This search looks for the biaxial strain in the (100) plane that gives W4Mo (C2/m) a mean nearest-neighbour distance of 2.728 Å, allowing 0.002 Å. All runs are done in LAMMPS 22 Jul 2025 with EAM. Runs are possible only at the following settings: 0, +0.8, +1.6 and +2.4 %.

The search starts at 0 %, which gives 2.735 Å. Because the starting setting lies at the edge of the range and its result is too high, the remaining settings all lie on one side. Of these, +1.6 % is run next and yields 2.713 Å. A straight line through the two latest results gives about +0.51 %. The nearest setting that can be used is +0.8 %. It gives 2.724 Å. Neither 0 % nor +0.8 % reaches the tolerance, although the target of 2.728 Å lies between their results and the two settings are neighbours. The search therefore ends without a match. Closest: +0.8 %, with 2.724 Å. By linear interpolation, the target would be reached at about +0.51 %.